Finding the pressure at which MgCN2 (R-3m) reaches a target volume per atom

We want the pressure at which MgCN2 (R-3m) has a volume per atom of 9.880 Å³. A tolerance of 0.060 Å³ is allowed. The runs use PBEsol in VASP. Only 0, 4, 8, 12 and 16 GPa can be used as settings.

The search begins at 0 GPa, where the value is 10.823 Å³.

So far the value is too high. Physics helps here: pressure lowers the volume per atom. The next run therefore uses 4 GPa and gives 10.407 Å³.

Draw a straight line through the last two points. It hits the target near 9.1 GPa. The next run is at 8 GPa and gives 10.064 Å³.

A straight line through the last two runs reaches the target at about 10.1 GPa. The nearest available setting is 12 GPa. It gives 9.769 Å³.

We stop here with no setting found. The results for 8 GPa and 12 GPa lie on either side of 9.880 Å³, and no setting lies between them. Both miss the tolerance. The closest result is 9.769 Å³, from 12 GPa. The target would be reached at about 10.5 GPa on a straight line.

All runs so far are collected in the table below, in order.

```
pressure (GPa)  volume per atom (Å³)
0                             10.823
4                             10.407
8                             10.064
12                             9.769
```